For BaSnO3 (cubic perovskite), the share of Ba replaced by Sr is to be found at which the lattice parameter a comes to 4.0506 Å ± 0.0030 Å. Each setting is calculated with LDA in VASP. The possible settings for a run are limited to 0, 33.3, 66.7 and 100 %, so the answer has to be found among these values.

We begin at 100 %, which yields 4.0277 Å.

At the outer end of the range, the first run fell short of the target. This leaves one direction open, and the protocol continues with 33.3 %. The value obtained there is 4.0689 Å.

Assuming a straight-line dependence through the last two runs, the target would be met at about 63 %. At 66.7 %, the nearest available setting, the result is 4.0486 Å.

At 66.7 %, with 4.0486 Å, the target is met, after three runs in total.